Among 8 crystals of space group P-3m1, the workflow searches for one with a volume per atom of 14.3 Å³ within 0.5 Å³. The volume per atom is obtained from PBE+D3(BJ)-ATM calculations in the unnamed code, one candidate at a time.

The candidates are listed below together with their mean atomic mass, which does not need to be calculated.

```
candidate  mean atomic mass (u)
As2O3                        40
Sb2O3                        58
P2O3                         22
In2SeS                       85
Pt2SnTe6                    142
La2O3                        65
Y2O3                         45
Y2InN3                       56
```

In earlier results for crystals of space group P-3m1, the volume per atom mostly rises with the mean atomic mass, so that a higher mean atomic mass goes with a larger volume per atom. The candidates are chosen accordingly.

1. The first candidate is La2O3, with a calculated volume per atom of 16.3 Å³.
2. Since the value is too high, a candidate with a lower mean atomic mass is chosen next. This is Y2InN3, whose mean atomic mass is 56 u, and its result is 13.9 Å³.

With this result inside the tolerance, the crystal is identified, and the workflow stops after two runs.